## Locating a desired value of band gap among crystals of space group Pmm2 that contain sulfur

To find which of 13 crystals of space group Pmm2 that contain sulfur reaches a band gap of 0.639 eV to within 0.060 eV, candidates were calculated in turn using PBEsol as implemented in the unnamed code. For each candidate, the formation energy had already been calculated. These values are as follows.

<table>
<tr><th>candidate</th><th>formation energy (eV/atom)</th></tr>
<tr><td>LaNbPb2S2O4</td><td>-1.63</td></tr>
<tr><td>Sr2NbInS6</td><td>-1.23</td></tr>
<tr><td>ZnCdSeS</td><td>-0.66</td></tr>
<tr><td>CaZr2PbS6</td><td>-1.33</td></tr>
<tr><td>Zn2Hg2Te3S</td><td>-0.29</td></tr>
<tr><td>LaNbPb2S3O3</td><td>-1.60</td></tr>
<tr><td>MnCd3S4</td><td>-0.60</td></tr>
<tr><td>SnPbTeS</td><td>-0.35</td></tr>
<tr><td>MgCdSeS</td><td>-0.95</td></tr>
<tr><td>Zr2CdPbS6</td><td>-0.94</td></tr>
<tr><td>Zn4SeS3</td><td>-0.78</td></tr>
<tr><td>CdHgSeS</td><td>-0.40</td></tr>
<tr><td>LaNbPb2S6</td><td>-0.89</td></tr>
</table>

Earlier results for crystals of space group Pmm2 that contain sulfur show that those with a higher formation energy mostly have a smaller band gap, and this trend guided the choice.

The first candidate is CdHgSeS, whose band gap comes out as 0.000 eV.

This is too low, so a crystal with a lower formation energy is taken next: LaNbPb2S6, with a formation energy of -0.89 eV/atom. It gives 0.261 eV.

A linear estimate from the two latest results places the target near a formation energy of -1.60 eV/atom. The nearest remaining crystal is LaNbPb2S3O3 (-1.60 eV/atom), which yields 1.573 eV.

From the last two results, a linear estimate points to a formation energy of about -1.09 eV/atom. Among the crystals not yet calculated, Sr2NbInS6 lies nearest, at -1.23 eV/atom, and gives 0.294 eV.

A straight line through the last two results puts the target at a formation energy of about -1.33 eV/atom. Of the remaining candidates, CaZr2PbS6 comes closest with -1.33 eV/atom, and it gives 0.646 eV.

This crystal is therefore the one that was sought, and the search ended there.